For Bi5Sb3 (R3m), the goal is a lattice parameter a of 8.8349 Å within 0.0080 Å, and r2SCAN calculations in VASP are used to find the pressure that achieves it. Because the runs could be performed only at 0, 1.5, 3 and 4.5 GPa, the search for the wanted value is restricted to these settings.

Starting at 0 GPa, the calculation returns 8.9443 Å. The value so far was too high. Because pressure usually shortens the lattice parameters, the next run used 1.5 GPa, which gave 8.8910 Å. Drawing a straight line through the last two results places the target near 3.1 GPa. The run at 3 GPa, the nearest possible setting, gives 8.8373 Å. This meets the target of 8.8349 Å within the tolerance, and the search stops.